Adjusting the biaxial strain in the (001) plane until Mg3Zn2CdO6 (Cm) has the required in-plane stress

Which biaxial strain in the (001) plane puts the in-plane stress of Mg3Zn2CdO6 (Cm) at 2.611 GPa, within 0.300 GPa? Calculations with PBEsol in SIESTA 5.4.2 settle it. Runs are only available at -2, -1, +1 and +2 %.

The first run, at -2 %, gives -3.022 GPa. The value is too low, and since more stretching needs more tensile stress, the next run uses -1 %. It gives -1.564 GPa. The last two runs, joined by a straight line, put the target near +1.9 %. The closest available, +2 %, gives 2.729 GPa. Close enough to 2.611 GPa, so that ends the search after three runs.